Runs with PBEsol in Quantum ESPRESSO 7.5 are used to find the strain along [001] under uniaxial stress at which TiSi3C4 (P-4m2) reaches a volume per atom of 11.030 Å³. A deviation of up to 0.008 Å³ is accepted. Calculations are available only at -1.2, 0, +1.2 and +2.4 %.

The first run is at +2.4 %. It gives 11.084 Å³.

A result that is too high calls for a change of setting. The change is chosen because stretching a crystal usually gives it more volume. +1.2 % is taken next. It yields 11.026 Å³.

The target of 11.030 Å³ is reached within the tolerance. The search ends after two runs.